Target: an elastic constant C12 of 245.93 GPa, within 8.00 GPa. Candidates: 10 crystals of space group P-6m2. Method: MACE-MPA-0+D3(BJ) in MACE, one candidate per run.

Values of mean nearest-neighbour distance for each candidate, from earlier calculations, are listed below.

```json
[
  {"candidate": "WMoTe4", "mean nearest-neighbour distance (Å)": 2.7235},
  {"candidate": "Al2PN", "mean nearest-neighbour distance (Å)": 2.1000},
  {"candidate": "ScAlIn2O6", "mean nearest-neighbour distance (Å)": 2.0074},
  {"candidate": "MgSc2SnO6", "mean nearest-neighbour distance (Å)": 2.0070},
  {"candidate": "Al2GaInO6", "mean nearest-neighbour distance (Å)": 1.9835},
  {"candidate": "AlGaIn2Se6", "mean nearest-neighbour distance (Å)": 2.5639},
  {"candidate": "Y4As2S3", "mean nearest-neighbour distance (Å)": 2.7329},
  {"candidate": "Y2GaInSe6", "mean nearest-neighbour distance (Å)": 2.6508},
  {"candidate": "Ga2SeS", "mean nearest-neighbour distance (Å)": 2.4039},
  {"candidate": "K2Hg2SbP", "mean nearest-neighbour distance (Å)": 2.9587}
]
```

Among crystals of space group P-6m2, a larger mean nearest-neighbour distance has mostly been found together with a lower elastic constant C12 in earlier results. This trend is used to select candidates.

Starting with Al2GaInO6, the result is 264.83 GPa. Since the value is above the target, Al2PN is chosen next for its larger mean nearest-neighbour distance of 2.1000 Å. It yields 241.13 GPa. This meets the target of 245.93 GPa, so the search ends with this crystal after two runs.